This section describes a search for the pressure at which the calculated lattice parameter a of Sr2MgNb2PbO9 (P-3m1) equals 5.61 Å within 0.01 Å. All runs used PBE as implemented in VASP. Runs are available at 0, 5, 10, 15 and 20 GPa and at no other settings.

At 0 GPa, the calculated value is 5.72 Å.

The current value is too high. As pressure usually shortens the lattice parameters, the appropriate next setting is 10 GPa, and this yields 5.60 Å. As this falls within the tolerance, the search stops, having taken two runs in total.